A density of 4.6 g/cm³, to within 0.2 g/cm³, is sought among 12 crystals that contain copper. Each candidate in turn is calculated with PBEsol in VASP 6.6.1.

Known values of mean atomic mass for the candidates are as follows.

```
candidate          mean atomic mass (u)
In3Cu (R-3m)                     102.00
In2CuAu (P-3m1)                  122.54
Co2Cu2Ag (C2/m)                   70.57
CoCu2Sn (P4mm)                    76.18
Ni2CuSn (R3m)                     74.91
ZnCuO2 (R-3m)                     40.23
Cu2ZnSnS4 (Aem2)                  54.93
Cr2CuTe2S2 (Cm)                   69.55
ScGaCuC2 (P-4m2)                  40.45
Zr3Cu4Ge2 (P-62m)                 74.79
Cu6PtIr (P-6m2)                   96.07
NbCu (I4_1/amd)                   78.23
```

Earlier results for crystals that contain copper show that those with a higher mean atomic mass mostly have a higher density. This trend, which holds for crystals that contain copper, guides the choice of candidates.

The first candidate is Cr2CuTe2S2, with a density of 5.9 g/cm³.

This is too high, so the next candidate has a lower mean atomic mass: Cu2ZnSnS4, with 54.93 u. It gives 4.6 g/cm³.

This is the crystal sought, as its value is close enough to 4.6 g/cm³.